## The volume per atom of Si3SnO8 (C2/m) as a function of biaxial strain in the (010) plane: locating a target value

Our question concerns Si3SnO8 (C2/m): which biaxial strain in the (010) plane yields a volume per atom of 9.061 Å³ within 0.020 Å³? We proceed by running PET-OMat-S calculations in UPET. Since calculations could be done at -3, -2, -1 and 0 % only, the question must be answered among these values.

We begin at -3 % and obtain 8.695 Å³. With the value too low, the relevant fact is that stretching a crystal usually gives it more volume. Accordingly the next run uses -1 %, giving 8.938 Å³. A linear estimate based on the last two results gives about 0.0 %. The closest setting available is 0 %, and there the result is 9.063 Å³. Since this is within the tolerance of the target value, the search is complete after three runs.

The complete sequence of runs is set out in the following table.

```
strain (%)	volume per atom (Å³)
-3	8.695
-1	8.938
0	9.063
```